This report follows a search among 12 crystals that contain vanadium. The target is a formation energy of −3.0281 eV/atom within 0.1000 eV/atom, and we calculate each candidate with LDA in SIESTA.

For each candidate, the mean nearest-neighbour distance is already known from earlier calculations:

```
candidate	structure	mean nearest-neighbour distance (Å)
NbVO4	Cmmm	1.95
VTe2	CdI2 type	2.67
TiVO4	Pmc2_1	1.81
VAu4O4	I-42m	1.94
Ti2NbVS8	Pmmm	2.33
NbV3	P4/mmm	2.62
V2SbAsO8	P1	1.81
TiV2Si6	C222	2.48
ZrVSiGe	Pmm2	2.63
TaV3N4	R-3m	2.06
Hf2TiVO8	Imm2	1.93
VPd	P4/mmm	2.63
```

Earlier results for crystals that contain vanadium show that those with a larger mean nearest-neighbour distance mostly have a higher formation energy, and this guides the choice.

The first candidate is TiV2Si6, and its formation energy comes out at −0.6206 eV/atom. The last value lies above the target, so the next candidate needs a smaller mean nearest-neighbour distance. We choose TiVO4 (1.81 Å), which gives −3.0238 eV/atom. This crystal is the one the search looks for, so it ends here.